Finding the pressure that gives TiO2 (Pnma) its target minimum optical phonon frequency

This search fixes the pressure for which TiO2 (Pnma) reaches a minimum optical phonon frequency of 105 cm⁻¹, give or take 5 cm⁻¹. Calculations: r2SCAN, the unnamed code. The only settings we can calculate are 0, 5, 10 and 20 GPa.

Starting point 5 GPa. Result: 86 cm⁻¹. The result lies below the target. To find out which way to go, we run at 10 GPa and get 102 cm⁻¹. With 102 cm⁻¹ at 10 GPa, the 105 cm⁻¹ target is met after two runs.